## Screening crystals of space group C2/m by transverse speed of sound

One at a time, candidates from 10 crystals of space group C2/m are calculated with PET-OMAD-S+D3(BJ) in UPET until one shows a transverse speed of sound of 4.90 km/s, within 0.10 km/s. The mean nearest-neighbour distance of every candidate is known from previous calculations and is collected in the following table.

```
candidate    mean nearest-neighbour distance (Å)
Mg3Bi2S2Cl8                                 2.58
Cd3Bi2S2Cl8                                 2.59
Sc2AlInN4                                   2.14
YSc2InN4                                    2.25
Sc3Ga2N5                                    2.13
Sc2GaIn3N6                                  2.20
Sc4AlInN6                                   2.16
Sc5AlN6                                     2.16
ScGa2In3N6                                  2.17
Sb4Te3Se3                                   2.86
```

Earlier results for crystals of space group C2/m show that those with a larger mean nearest-neighbour distance mostly have a lower transverse speed of sound. This relation guides the choice among the candidates. For Sc2GaIn3N6, the first candidate, the calculated transverse speed of sound is 3.85 km/s. To raise the value, a crystal with a smaller mean nearest-neighbour distance is needed. Sc3Ga2N5, with 2.13 Å, gives 5.01 km/s. A linear estimate from the last two results places the target near a mean nearest-neighbour distance of 2.14 Å. The closest remaining candidate is Sc2AlInN4, at 2.14 Å, which yields 4.85 km/s. This crystal meets the target, and the search ends after three runs.